Finding a suitable mean nearest-neighbour distance among crystals of two elements

Among 11 crystals of two elements, we search for one whose mean nearest-neighbour distance equals 2.7341 Å to within 0.0300 Å. Each candidate is calculated in turn with PBEsol in CP2K. The table below lists the mean atomic mass of each candidate, which is already known.

| candidate | structure | mean atomic mass (u) |
|---|---|---|
| CdCu | CsCl type | 87.98 |
| AlPd | CsCl type | 66.70 |
| InN | zinc blende | 64.41 |
| NiSi | Cmmm | 43.39 |
| GeTe | NiAs type | 100.11 |
| InAu | P4/mmm | 155.89 |
| Al3Pt | Cu3Au type | 69.01 |
| GaP | R-3m | 50.35 |
| NbAl3 | Cmmm | 43.46 |
| HfO2 | Pbca | 70.16 |
| NiAs | NiAs type | 66.81 |

Within crystals of two elements, earlier results link a higher mean atomic mass to a larger mean nearest-neighbour distance in most cases, which offers a guide for the search.

The first candidate is HfO2, and its mean nearest-neighbour distance comes out as 2.0692 Å.

That falls short of the target, which points to a higher mean atomic mass. The next candidate is InAu (155.89 u), and it yields 2.9738 Å.

Being above the target, this result leads us to GeTe, which has a lower mean atomic mass of 100.11 u. The calculation returns 3.0179 Å.

The value for GeTe went away from the target rather than toward it. Clearly the mean atomic mass is not the whole story, and the search continues. As the value is too high, the next candidate should have a lower mean atomic mass. For CdCu, with 87.98 u, the calculation gives 2.7309 Å.

Since this result falls within the tolerance, this is the crystal that was sought, found after four runs.